The biaxial strain in the (0001) plane is sought at which the mean nearest-neighbour distance of HfPtSe4 (P-3m1) comes to 2.585 Å, within 0.001 Å. The mean nearest-neighbour distance is calculated with rev-vdW-DF2 in VASP 6.6.1. Given: calculations can be carried out at -2.25, -1.5, -0.75 and 0 % and at no intermediate or further setting.

First result, at 0 %, is 2.602 Å. The value is too high. Given that stretching a crystal usually moves its atoms apart, the appropriate next setting is −0.75 %. The run with −0.75 % gives 2.596 Å. Estimate (straight line, last two runs): −2.13 %. Available setting closest to it: −2.25 %, with 2.585 Å. The result lies within the tolerance around the target 2.585 Å. The search stops after three runs.